In this example we ask at which biaxial strain in the (001) plane the strain normal to the plane of Bi (Cmce) reaches -0.7 %, within 0.1 %. We answer the question with calculations using PBE in VASP. Only the settings -1, -0.5, +0.5 and +1 % are available for the calculations.

We begin at -0.5 % and obtain 0.4 %. Our result is too high, and we use what is known to decide the next step. As a crystal that is stretched in a plane usually gets thinner across it, the appropriate setting is +0.5 %. With it we obtain -0.4 %. If we draw a straight line through the last two runs, it meets the target at roughly +0.87 %. We therefore take the nearest available setting, +1 %, and obtain -0.7 %. The value of -0.7 % at +1 % lies within the tolerance of the target, -0.7 %, so no further runs are required. The search took three runs.